**The minimum direct gap of CdGeP2 (I-42d) as a function of biaxial strain in the (110) plane**

Goal: a minimum direct gap of 1.177 eV for CdGeP2 (I-42d), within 0.010 eV, by choice of biaxial strain in the (110) plane. The runs are done with r2SCAN in VASP. Only the settings 0, +0.8, +1.6 and +2.4 % are available for runs.

At 0 %, the first calculation yields 1.238 eV.
The first result, taken at an end of the range, was too high. This leaves only one direction open. Running with +0.8 % gives 1.171 eV.
With 1.171 eV at +0.8 %, the target of 1.177 eV is met after two runs.
An interpolation between the runs places exactly 1.177 eV at about +0.728 %.